This section seeks the biaxial strain in the (001) plane that brings the density of PdPtSe4 (P2_1/c) to 7.67 g/cm³ within 0.01 g/cm³, using a series of rev-vdW-DF2 calculations in VASP. The set of settings at which calculations were possible is limited to -1, -0.5, 0, +0.5 and +1 %.

The first calculation, at +1 %, gives 7.55 g/cm³.

The value obtained so far is too low. Since stretching a crystal usually lowers its density, the next run uses +0.5 %, which gives 7.61 g/cm³.

Drawing a straight line through the two most recent results suggests about 0.00 %. The run is therefore made at 0 %, the nearest available setting, and yields 7.68 g/cm³.

Since this agrees with the target of 7.67 g/cm³ to within the tolerance, the search concludes after three runs.